The question was which of these 10 films with (11-20) faces reaches an ionisation energy of 4.722 eV, give or take 0.040 eV. I worked through them one by one with LDA in SIESTA 5.4.2. The structures themselves come from an earlier relaxation with r2SCAN.

From earlier calculations, the band gap of each candidate is already known:

| candidate | crystal structure | film | band gap (eV) |
|---|---|---|---|
| Al5SbAs3P(11-20) | R3m | 8.1 Å | 0.96 |
| MgHgTe2(11-20) | R3m | 6.9 Å | 1.50 |
| ZnCd4Te4Se(11-20) | R3m | 4.5 Å | 2.15 |
| ZnCdTe2(11-20) | P3m1 | 11.0 Å | 1.60 |
| CdHg2Te3(11-20) | P3m1 | 6.9 Å | 1.15 |
| InGaZnO4(11-20) | R3m | 8.2 Å | 1.46 |
| GaP(11-20) | wurtzite | 3.8 Å | 1.88 |
| ScInCu2O4(11-20) | P-3m1 | 8.1 Å | 0.59 |
| LiTaO2(11-20) | P6_3/mmc | 7.2 Å | 0.22 |
| Zr2HfS6(11-20) | P-3m1 | 9.4 Å | 0.15 |

The choice was guided by earlier results on films with (11-20) faces: those with a larger band gap mostly also have a higher ionisation energy.

The first crystal I calculated was Al5SbAs3P(11-20), which gave 5.209 eV. That was too high. I tried ScInCu2O4(11-20) next, with a band gap of 0.59 eV, which is smaller, and found 4.733 eV. So this is the crystal I was looking for, and I stopped after two runs.